Picking out one of the crystals that contain germanium with a given band gap

The task is to find, among 16 crystals that contain germanium, a crystal with a band gap of 0.5 eV, to within 0.1 eV, calculating one candidate at a time with r2SCAN+rVV10 in the unnamed code. Each candidate's mean atomic mass is already available, as listed here:

```
candidate           mean atomic mass (u)
NiRuSiGe (Pm)                      65.12
CuPdSi2Ge2 (R3m)                   61.90
Lu2Ge2O7 (Fd-3m)                   55.20
GeC (zinc blende)                  42.32
HfTi2GeO8 (Pmm2)                   39.57
ZrGe3O8 (Cmmm)                     36.43
Co3PdSi3Ge (R3)                    55.01
Ga2GeSb2S7 (P3m1)                  56.67
Ni2PdRuSi2Ge2 (Pm)                 65.79
InGeBi3Se7 (P3m1)                 113.93
ScGe2SbS5 (P3m1)                   52.48
Si7GeC8 (R3m)                      22.83
SiGe3Sn4O16 (Immm)                 40.70
YGa3GeTe7 (P3m1)                  105.33
SiGeP2 (P3m1)                      40.67
SiGe (P-6m2)                       50.36
```

So, going by earlier results for crystals that contain germanium, a higher mean atomic mass mostly means a smaller band gap, and that is how the candidate is chosen.

The first candidate is GeC, with a band gap of 1.9 eV. The result is too high, so a crystal with a higher mean atomic mass comes next: Ni2PdRuSi2Ge2, with a mean atomic mass of 65.79 u. It gives 0.0 eV. Following a straight line through the last two results lands at a mean atomic mass near 59.61 u. CuPdSi2Ge2, at 61.90 u, is the nearest remaining match, and it gives 0.0 eV. Since that is too low, ScGe2SbS5, with a lower mean atomic mass of 52.48 u, is next. Result: 0.9 eV. Drawing a straight line through the last two points, the target should sit near a mean atomic mass of 56.67 u. The closest remaining candidate is Ga2GeSb2S7, at 56.67 u, which gives 0.5 eV. That matches the target of 0.5 eV, so this is the crystal the search was after.